This part concerns AlN (rock salt). Using MEAM calculations in LAMMPS 22 Jul 2025, I search for the pressure at which its mean nearest-neighbour distance is 2.0382 Å, give or take 0.0007 Å. For this question I am limited to the settings 0, 1.5, 3 and 6 GPa, and I cannot place runs between them.

I started at 1.5 GPa, which gives 2.0420 Å. The value so far was too high. Since pressure usually brings the atoms closer together, I moved to 3 GPa, on the side this points to, and obtained 2.0385 Å. This meets the target within the tolerance, so I concluded the search after two runs.